We want to find the biaxial strain in the (0001) plane at which MgZn2SeS2 (P3m1) has a strain normal to the plane of 0.348 %, to within 0.070 %. The calculations are done with PBEsol in VASP. In this protocol, the allowed settings are fixed to -1, -0.5, +0.5 and +1 %. Intermediate settings cannot be run.

Run 1 is made at -1 %. Result: 0.710 %. Known from physics: a crystal that is stretched in a plane usually gets thinner across it. With the current value too high, the search moves to +0.5 % and obtains -0.356 %. Drawing a straight line through the last two results, we expect the target near -0.49 %. The closest setting we can use is -0.5 %. It gives 0.355 %. With this, the target of 0.348 % is met within the tolerance, and the search stops.